## Which of the crystals that contain gallium has the wanted longitudinal speed of sound?

The question is which of 13 crystals that contain gallium has a longitudinal speed of sound of 4.5 km/s, within 0.2 km/s. It is answered by calculating the longitudinal speed of sound of the candidates one by one, with PET-MAD-S 1.6 in UPET.

The volume per atom of each candidate is known from earlier calculations and is listed in the following table.

| candidate | structure | volume per atom (Å³) |
|---|---|---|
| GaIn4BAs3P3 | Cm | 23.193 |
| Al3Ga3AsP5 | Pmm2 | 20.781 |
| AlGa3InSb5 | R3m | 30.222 |
| GaIn2Sb2As | C2/m | 24.874 |
| Mg3GaAs | Pm-3m | 24.840 |
| AlGa5As3N3 | Pm | 16.348 |
| AlGaIn4Sb6 | Cm | 32.974 |
| Al2Ga3In3Sb8 | Cm | 31.305 |
| YGaN2 | P4/mmm | 12.550 |
| YAlGa2N4 | R3m | 10.357 |
| Ga3Pd4Si | R3 | 14.505 |
| Sc2AlGa3N6 | P3m1 | 9.813 |
| Ga7AsP6 | R3m | 20.566 |

The choice of candidates can be guided by earlier results for crystals that contain gallium. In those, the longitudinal speed of sound was mostly lower when the volume per atom was larger.

The search is started with Al3Ga3AsP5. Its longitudinal speed of sound comes out as 6.3 km/s. A larger volume per atom should bring the value down, so AlGa3InSb5 is chosen, with 30.222 Å³. Its result is 3.9 km/s. This result is too low, so a crystal with a smaller volume per atom is chosen next: GaIn2Sb2As, whose volume per atom is 24.874 Å³. It gives 3.5 km/s. The result for GaIn2Sb2As has moved away from the target, against the rule of thumb. So volume per atom is not all that counts, and the search is continued. A smaller volume per atom should bring the value up, so GaIn4BAs3P3 is chosen, with 23.193 Å³. Its result is 4.8 km/s. By a linear estimate through the last two points, a volume per atom of about 23.581 Å³ would be needed. Of the candidates not yet calculated, Mg3GaAs comes nearest, at 24.840 Å³, and its result is 4.5 km/s. With this crystal the target is reached, so no further candidates need to be calculated.